Which strain along [11-20] under uniaxial stress gives ZnSnO3 (R3c) a density of 6.923 g/cm³, within 0.006 g/cm³? We address this with rigid-ion Morse calculations in LAMMPS. Calculations are available only at -2, -1, 0, +1 and +2 %.

The first run, at 0 %, gives 6.988 g/cm³. The result to date is too high. The next step follows from the fact that stretching a crystal usually lowers its density. Setting +1 % gives 6.956 g/cm³. A linear estimate from the last two runs points to about +2.0 %. We run the closest available setting, +2 %. This yields 6.923 g/cm³. The search is complete after three runs, as this result lies within the tolerance.

All runs are listed below in the order in which they were made.

| strain (%) | density (g/cm³) |
|---|---|
| 0 | 6.988 |
| 1 | 6.956 |
| 2 | 6.923 |